We search for the pressure that sets the mean nearest-neighbour distance of YB6 (Pm-3m) to 1.789 Å within 0.002 Å. Each run uses PBEsol in the unnamed code. Calculations are available only at 0, 2.5, 5, 7.5 and 10 GPa.

We begin with 0 GPa, which gives 1.817 Å. The current result is too high. It is known that pressure usually brings the atoms closer together. This points to 2.5 GPa, which yields 1.807 Å. A linear estimate from the last two runs points to about 7.0 GPa. We run the closest available setting, 7.5 GPa. This yields 1.790 Å. It matches 1.789 Å within the tolerance. The search ends after three runs.

The full sequence of runs is summarized below.

\begin{tabular}{lr}
\hline
pressure (GPa) & mean nearest-neighbour distance (Å) \\
\hline
0 & 1.817 \\
2.5 & 1.807 \\
7.5 & 1.790 \\
\hline
\end{tabular}